For SiO2 (rutile), I'm looking for the biaxial strain in the (001) plane that gives a band gap of 4.85 eV ± 0.05 eV, using PBEsol in VASP 6.6.1. Calculations were possible at -3, -1.5, 0, +1.5 and +3 %, and at no other settings.

Starting point -3 %, result 5.86 eV. The value from the first run is too high, and that run used the end setting of the range. So the only settings worth trying are on the opposite side. With -1.5 % the result is 5.58 eV. Drawing a straight line through the last two results puts the target near +2.4 %. I ran the nearest setting, +3 %, and got 4.87 eV. Close enough to the target of 4.85 eV. Done after three runs.